The pressure at which the volume per atom of WMoO6 (Pmm2) equals 13.92 Å³, to within 0.07 Å³, is found by calculations in VASP with PBE. Admissible settings: 0, 5, 10 and 20 GPa. No intermediate values can be computed.

First run: 0 GPa, result 14.43 Å³.

With the value too high, the next setting is chosen on the side indicated by physics: pressure lowers the volume per atom. This gives 5 GPa, with the result 13.89 Å³.

This meets the target 13.92 Å³ within the tolerance. The search ends, having taken two runs.

The interpolated setting for exactly 13.92 Å³ is about 4.72 GPa.